**Searching among crystals that contain indium for a given formation energy**

I wanted to find out which of 12 crystals that contain indium had a formation energy of -0.206 eV/atom, within 0.030 eV/atom. The candidates were calculated one at a time with PET-OMAD-S in UPET.

The table below gives the mean atomic mass of every candidate, which was known before the search.

```
candidate	structure	mean atomic mass (u)
In4Sb3P	Pmm2	106.94
GaIn2Sb2As	Imm2	102.97
Ga3InSb2As2	Pm	89.67
GaIn5P6	P3m1	69.14
In4SbAs2P	Pmm2	95.23
InSbTe2Se	Imm2	114.15
Al5In3As8	Amm2	67.42
In5As2P3	I-4m2	81.69
ScInCdC2	P-4m2	59.24
Y3Mg2In	P-3m1	71.69
YSc2In3N6	P3m1	50.61
Sc6AlInN8	Pmm2	32.72
```

Since earlier results for crystals that contain indium mostly paired a higher mean atomic mass with a higher formation energy, this was used to decide which candidate to try. For the first candidate, Ga3InSb2As2, the formation energy was -0.173 eV/atom. Because the result was too high, the search turned to a lower mean atomic mass. In5As2P3, with a mean atomic mass of 81.69 u, gave -0.197 eV/atom. This was the crystal that was being looked for, so the search ended.